## Which share of Al replaced by Ga gives Al3SbAs2 (Imm2) the right volume per atom

We want to find the share of Al replaced by Ga at which Al3SbAs2 (Imm2) has a volume per atom of 24.87 Å³, give or take 0.01 Å³. To get there, we run r2SCAN in VASP. We can only run it at 0, 16.7, 50, 83.3 and 100 %, so those are the settings to pick from.

First try: 50 %, which gives 24.81 Å³.

The value is below the target, but one run doesn't tell us which way to move. At 100 % we get 24.66 Å³.

A linear estimate based on the last two runs says about 30 %. The nearest setting we have is 16.7 %, giving 24.87 Å³.

That's within the tolerance of the target, so we can stop here.